**Search for a given formation energy among crystals that contain strontium**

Calculations with PBEsol in VASP, done one candidate at a time, are used to find which of 13 crystals that contain strontium has a formation energy of -1.3355 eV/atom within 0.1000 eV/atom.

The mean atomic mass of each candidate is already known:

```
candidate        structure  mean atomic mass (u)
Sr2Y2P2C             P-6m2                 61.00
Sr2CaMoO6             I4/m                 40.73
Sr2Zn3As2O2         I4/mmm                 61.47
Sr3NbGaO7             I4mm                 44.79
BaSrLa2Cu2B2O10         P4                 45.08
BaSr2Sn4PbO12       P4/mmm                 59.33
SrSnO3            P6_3/mmc                 50.87
BaSrF4              P4/nmm                 50.16
SrTiO3              P4/mbm                 36.70
SrLiO2              P4/mmm                 31.64
Sr3GeS                P3m1                 73.51
Sr3ScNbO7             I4mm                 42.73
SrCdAsI               Pmm2                100.46
```

Among crystals that contain strontium, a higher mean atomic mass has mostly gone with a higher formation energy in earlier results, and the search uses this to choose.

1. For BaSrLa2Cu2B2O10, the first candidate, the calculation gives -2.5766 eV/atom.
2. With the result too low, Sr2Zn3As2O2 is chosen for its higher mean atomic mass of 61.47 u. It returns -1.3437 eV/atom.

Sr2Zn3As2O2 meets the target with -1.3437 eV/atom, after two runs.